I want the biaxial strain in the (10-10) plane that brings the mean nearest-neighbour distance of GaInSbAs (P3m1) to 2.585 Å, within 0.002 Å, and I find it through LDA calculations in GPAW 26.7.0. In this workflow I am limited to the settings -1.6, -0.8, 0, +0.8 and +1.6 %.

The run at 0 % comes first and gives 2.580 Å.

So far the result has been too low. Stretching a crystal usually moves its atoms apart, which is why I chose +0.8 % for the next run. The result was 2.585 Å.

With that, the target is met and no further runs are needed.